We search 12 crystals of space group R3m for a crystal whose density of states near the Fermi level is 0.09 states/eV per atom to within 0.02 states/eV per atom. Each candidate is calculated separately with PBE+D3(BJ), using VASP. Before these calculations, all structures were relaxed with a different method, PBE.

Each candidate is listed with its mean atomic mass, which is known beforehand.

| candidate | mean atomic mass (u) |
|---|---|
| AlGaPN | 35.4 |
| Ge2SnPb | 117.8 |
| Al2Ga2As3N | 54.0 |
| AuSbTe2 | 143.5 |
| CuSnTeSe | 97.2 |
| In5Bi3 | 150.1 |
| SnGeSiC | 57.9 |
| AuSnTeSe | 130.6 |
| LiSnTeSe | 83.1 |
| Sn5Bi3 | 152.6 |
| GaInCuO4 | 44.6 |
| CdSnTe3 | 122.8 |

Earlier results for crystals of space group R3m show that those with a higher mean atomic mass mostly have a higher density of states near the Fermi level, and we use this to guide the choice. First, In5Bi3 is calculated, with a result of 0.49 states/eV per atom. The value is too high. Al2Ga2As3N, whose mean atomic mass is lower at 54.0 u, comes next and gives 0.08 states/eV per atom. That is within the tolerance, so the search ends with this crystal.